The aim is a mean nearest-neighbour distance of 1.8991 Å for Ti2ZnNiO6 (R3), within 0.0006 Å, and the strain along [1-100] under uniaxial stress needed for it is determined by calculation (PBEsol, VASP 6.6.1). For this question, results can be obtained at -3, -2, -1 and 0 % only.

A first run was made at 0 %, giving 1.9029 Å. The value obtained so far is too high. Since stretching a crystal usually moves its atoms apart, the next run is made with -1 %, which gives 1.8989 Å. This agrees with the target of 1.8991 Å within the tolerance. The search is therefore completed, after two runs.